# Adjusting shear strain between [100] and [001] to reach a target mean nearest-neighbour distance in TiNbO4 (I-4m2)

For TiNbO4 (I-4m2), we look for the shear strain between [100] and [001] that gives a mean nearest-neighbour distance of 1.978 Å within 0.001 Å. The mean nearest-neighbour distance is calculated with r2SCAN, using VASP. The available settings are 0, +2.25, +4.5 and +6.75 %. Values between them cannot be run.

We start at 0 %. The result is 1.997 Å.

The result of the first run, made at the edge of the range of settings, was above the target. This leaves settings on one side only. Of these, +2.25 % is run next, with the result 1.978 Å.

The result meets the target of 1.978 Å within the tolerance. The search stops here.